Tuning the change in volume per atom of AlBN2 (P-3m1) by pressure

Using VASP with PBE+D3(BJ), the search determines the pressure at which the change in volume per atom of AlBN2 (P-3m1) equals -4.972 %, within a tolerance of 0.400 %. The available settings are 1.5, 3, 4.5 and 6 GPa, and runs at any other setting are not possible.

The first run, at 3 GPa, gives -8.497 %. As the result is too low and the direction of change is not yet known, the workflow tries 4.5 GPa next and obtains -11.095 %. Following a straight line through the previous two runs, the target should lie near 1.0 GPa. The nearest setting that can be used is 1.5 GPa, and it yields -5.172 %. This meets the target within the allowed tolerance, and the search ends with three runs in total.